Using PET-OMat-S in UPET 0.3.1, we work through 11 crystals of space group I2_12_12_1 that contain arsenic, one at a time, in search of a lattice parameter a of 6.09 Å within 0.02 Å.

For all candidates, the mean atomic mass is known in advance, as the following table shows.

```
candidate   mean atomic mass (u)
MgSiSbAs                   62.27
MgGeAsP                    50.71
Al3InAs2P2                 50.94
InAgAsCl                   83.27
ZnGeAsP                    60.98
GaInAsP                    72.61
MgPbAsP                    84.35
MgSiAsP                    39.57
CdSnAsP                    84.25
ZnSiSbAs                   72.54
In4As3P                    89.38
```

Earlier results for crystals of space group I2_12_12_1 that contain arsenic show that those with a higher mean atomic mass mostly have a larger lattice parameter a. This guides the choice of candidates. We calculate GaInAsP first and obtain 5.84 Å. We continue with In4As3P, whose mean atomic mass is higher at 89.38 u, because the last result is too low. This yields 6.13 Å. A straight line through the last two results puts the target at a mean atomic mass of about 87.07 u. Of the remaining candidates, MgPbAsP comes closest, with 84.35 u, and gives 6.04 Å. After three runs, the search ends without a match. The results so far and the rule that guides the search place the wanted crystal at a mean atomic mass between 84.35 u and 89.38 u, yet none of the untried candidates falls in this range. The closest result is that of In4As3P, at 6.13 Å.